# Finding the share of Sn replaced by Ge that gives SiSn (zinc blende) a chosen volume per atom

This search looks for the share of Sn replaced by Ge that gives SiSn (zinc blende) a volume per atom of 26.22 Å³. The tolerance is 0.30 Å³. Each run uses PBE in VASP 6.6.1. Settings are fixed in advance. They are 0, 25, 50, 75 and 100 %, and runs are possible at these only.

At 0 %, the first calculation gives 27.93 Å³.

Run one sat at the edge of the available settings. It came out too high. The remaining candidates all lie on one side. Next is 25 %. Its value is 26.36 Å³.

The target is met. The search ends here, after two runs.